A target electron affinity among films that contain arsenic

This section searches 12 films that contain arsenic for one with an electron affinity of 3.286 eV, to within 0.050 eV. Candidates are calculated one at a time with HSE03 in VASP 6.6.1. All structures entering these calculations had previously been relaxed with PBE. Earlier calculations give the band gap for each candidate, as shown in the following table.

| candidate | crystal structure | film | band gap (eV) |
|---|---|---|---|
| AlIn2Sb2As(11-20) | P3m1 | 9.0 Å | 1.28 |
| Al2AsP(11-20) | R3m | 4.0 Å | 2.64 |
| AlBSbAs(11-20) | R3m | 7.8 Å | 1.09 |
| Al2In2AsP3(11-20) | – | 8 Å, As at the surface | 1.93 |
| GaInAs2(11-20) | P3m1 | 6.3 Å | 1.32 |
| NaMgAs(001) | P4/nmm | 14.4 Å | 1.48 |
| Al5As2P3(11-20) | R3m | 5.9 Å | 0.81 |
| Al2In3As4P(010) | Cm | 6.3 Å | 0.99 |
| RbAsF6(11-20) | R-3 | 11.7 Å | 7.03 |
| Li3As(110) | Fm-3m | 6.5 Å | 1.15 |
| GaIn2SbAs2(010) | Imm2 | 13.1 Å | 0.88 |
| AlInSbAs(11-20) | R3m | 4.4 Å | 1.97 |

Earlier results for films that contain arsenic indicate that a larger band gap mostly goes together with a smaller electron affinity. The choice of candidates was based on this.

Starting with NaMgAs(001), the calculated electron affinity is 1.770 eV.

This is too low, so a crystal with a smaller band gap is tried next: Al5As2P3(11-20), whose band gap is 0.81 eV. It gives 4.998 eV.

A linear estimate from the two most recent results places the target near a band gap of 1.17 eV. Among the crystals left, Li3As(110), with 1.15 eV, is closest and yields 3.300 eV.

This crystal is therefore the one that was sought, found after three runs.